Using SIESTA with WC, we search for the share of S replaced by Se at which Li2S (antifluorite) has a density of 1.97 g/cm³, to within 0.06 g/cm³. Runs can be done at 0, 25, 50, 75 and 100 %, but not at any setting in between or beyond.

The first run, at 100 %, gives 2.86 g/cm³. Starting at one end of the range gave a value above what we want. From here the search can only go one way, so we try 75 %. The result is 2.58 g/cm³.

Drawing a straight line through the last two points puts the target near 21 %, so we run at 25 %, the closest setting available, and get 1.97 g/cm³. That falls close enough to 1.97 g/cm³, and the search is done.